## Finding the pressure that gives ZrAl2PbO6 (P4/mmm) a chosen change in volume per atom

The question here is at which pressure the change in volume per atom of ZrAl2PbO6 (P4/mmm) reaches −1.750 %, within 0.200 %. I answered it with PBEsol calculations in VASP. Runs are possible only at the following settings: 4, 8, 12 and 16 GPa.

I started at 16 GPa. This gives −6.414 %. The first result, taken at the outermost setting, was under the target. The search can only move one way from there, so 8 GPa followed, giving −3.485 %. I drew a straight line through the last two results. It meets the target at about 3.3 GPa. The nearest setting is 4 GPa, which gives −1.823 %. This result is within the tolerance of the target. The search ends here.